**Finding the strain along [100] under uniaxial stress that gives Y2ZrCdO6 (P2_1/c) the required minimum direct gap**

Target: a minimum direct gap of 3.353 eV for Y2ZrCdO6 (P2_1/c), within 0.020 eV. Setting varied: strain along [100] under uniaxial stress. Method: HSE06@PBE in GPAW 26.7.0. Keep in mind that the geometries come from an earlier relaxation with PBE. Keep in mind that the calculations are available at -3, -1.5, 0, +1.5 and +3 % and at no other settings.

At -1.5 %, the result is 3.550 eV. Since the value is too high and one run says nothing about direction, we add a run at +1.5 %, which yields 3.360 eV. That meets the target within the tolerance, which ends the search after two runs.